Target: mean nearest-neighbour distance of 2.898 Å for GeSn2Pb5 (P3m1), within 0.001 Å. Setting to vary: strain along [0001] under uniaxial stress. Calculations with PET-OMat-S in UPET. The available settings are -1.5, -0.75, 0, +0.75 and +1.5 %. Nothing in between can be run.

At 0 % the value is 2.893 Å.

So far the value is too low. We know that stretching a crystal usually moves its atoms apart. That points to +0.75 %, which gives 2.898 Å.

The result is within the tolerance. The search is finished after two runs.